This entry searches 16 crystals that contain indium for one whose band gap is 1.91 eV to within 0.07 eV. Candidates are calculated one after another with r2SCAN, using VASP.

Values of the volume per atom from earlier calculations are available for all candidates and are shown below.

| candidate | structure | volume per atom (Å³) |
|---|---|---|
| In2Pb2O5 | Ima2 | 16.3 |
| InCuSe2 | P-4m2 | 24.6 |
| GaInAu2S4 | I-4 | 22.6 |
| Sc3Al2InN6 | P1 | 10.7 |
| GaInN2 | Pmn2_1 | 13.4 |
| Sc3InN4 | Cmmm | 11.8 |
| Al2InP3 | Imm2 | 22.0 |
| AlGaIn2As4 | Amm2 | 25.5 |
| YSc2InN4 | I4/mmm | 12.7 |
| InPd | CsCl type | 17.5 |
| GaIn2N3 | P-3m1 | 11.6 |
| InCu2Ag | P-6m2 | 17.8 |
| AlIn5WO12 | P1 | 11.9 |
| Ca2InPd2 | C2/c | 23.0 |
| Al2In5Sb2N5 | R3m | 18.7 |
| InNiSn | half-Heusler | 19.6 |

The choice is guided by earlier results for crystals that contain indium, in which the band gap mostly falls as the volume per atom rises.

Starting with GaInAu2S4, the calculation gives 0.00 eV.

Since the result lies below the target, the next candidate should have a smaller volume per atom. The crystal Sc3InN4, with 11.8 Å³, gives 1.17 eV.

As the result is too low, the search moves to a smaller volume per atom and takes Sc3Al2InN6 (10.7 Å³), which comes out at 1.86 eV.

This meets the target of 1.91 eV within the tolerance, so this crystal is the match, after three runs.